The workflow varies the share of P replaced by Ge for PtSn3P2 (P1). It stops when the calculated lattice parameter c is within 0.003 Å of 8.891 Å. All runs use MACE-MPA-0 in MACE. Runs are possible only at the following settings: 0, 8.33, 12.5 and 25 %.

The search starts at 8.33 %. The result is 8.876 Å.

This value is too low. A single run does not show which direction raises it. A second run is therefore made at 0 %. It gives 8.854 Å.

A linear estimate from the last two runs puts the target near 14.0 %. The closest setting that can be used is 12.5 %. It gives 8.893 Å.

This value lies within the tolerance. The search is complete after three runs.